**Band gap of WMo3S8 (P-6m2) as a function of strain along [11-20] under uniaxial stress**

The task is to find the strain along [11-20] under uniaxial stress at which the band gap of WMo3S8 (P-6m2) reaches 0.944 eV, within 0.008 eV. GFN1-xTB calculations in tblite provide the answer. The crystal structures come from an earlier relaxation with PBE+D3(BJ). The setup permits calculations at -1.5, -0.75, 0, +0.75 and +1.5 % and at no other settings.

A first calculation at 0 % returns 1.022 eV. That lies above the target. One run cannot show which way to move, so the next run goes to -1.5 % and gives 1.109 eV.

A straight line through the last two runs reaches the target at about +1.34 %. The nearest available setting is +1.5 %, which gives 0.947 eV. That meets the target of 0.944 eV within the tolerance, and the search stops.